Finding the pressure at which W2Mo2SeS7 (P3m1) reaches a target density

We look for the pressure that brings the density of W2Mo2SeS7 (P3m1) to 6.825 g/cm³ (tolerance 0.010 g/cm³), using PET-OMat-S+D3(BJ) in UPET. Runs are possible only at 0, 0.5, 1, 1.5 and 2 GPa.

A run at 0 GPa opens the search with 6.696 g/cm³. The current result is too low. It is known that pressure raises the density. This points to 0.5 GPa, which gives 6.764 g/cm³.

The linear estimate from the last two runs is about 0.95 GPa. We run at 1 GPa, the closest available setting, and get 6.828 g/cm³. With this result inside the tolerance, the search ends. It takes three runs in all.